### Which biaxial strain in the (001) plane gives CsW2O6 (Fd-3m) the wanted volume per atom

I looked for the biaxial strain in the (001) plane that brings the volume per atom of CsW2O6 (Fd-3m) to 16.567 Å³, within 0.030 Å³, using SevenNet-0 in SevenNet and trying one setting after another. The settings open to us are -1, 0, +1 and +2 %, and no other values can be run.

The first run, at 0 %, gave 16.145 Å³.

The value so far was too low, and since stretching a crystal usually gives it more volume, the next setting had to lie on the side that corrects this. I chose +2 %, which gave 16.549 Å³. Since this lies within the tolerance, the search was complete after two runs.